Objective: an effective electron mass of 0.695 mₑ ± 0.006 mₑ for BiSCl (Pnma), reached by adjusting the strain along [010] under uniaxial stress. Method: PBE+D3(BJ), run in GPAW. The available settings are limited to -4.5, -3, -1.5 and 0 %, and no runs are possible in between.

The first run, at 0 %, gives 0.795 mₑ. With -3 %, the next run gives 0.695 mₑ. This follows from the first run, which used the outermost setting and returned a value that was too high, so only one side of the range was left to search. That meets the target of 0.695 mₑ within the set tolerance, so no further runs are needed.